Among 10 crystals of four elements, the aim was to find one whose effective electron mass is 1.30 mₑ, give or take 0.02 mₑ. Each candidate was calculated in turn with SCAN+rVV10, using VASP 6.6.1.

For each candidate, the band gap is known from earlier work, and I've listed it below.

```
candidate,band gap (eV)
Mg2GeSnAs4 (I-4),0.969
CaSn2PbO6 (P4/mmm),2.425
Al4SbAs2P (P-42m),0.856
TaPb2BiO6 (Pmm2),1.528
CdHg2C3N6 (C2/m),1.205
AlGaBP3 (P3m1),1.264
AlGaIn4N6 (P3m1),0.542
AlGaTlP3 (P3m1),0.837
Al3CuP2Te2 (P-4m2),0.773
SrMnSO6 (P312),1.872
```

Earlier results for crystals of four elements show that those with a larger band gap mostly have a larger effective electron mass, and I used that to guide the choice.

Mg2GeSnAs4 was calculated first and gave an effective electron mass of 0.09 mₑ. Since the result is below the target, I picked SrMnSO6, whose band gap is larger, at 1.872 eV. It came out at 1.30 mₑ. So this is the crystal in question, and the search ended after two runs.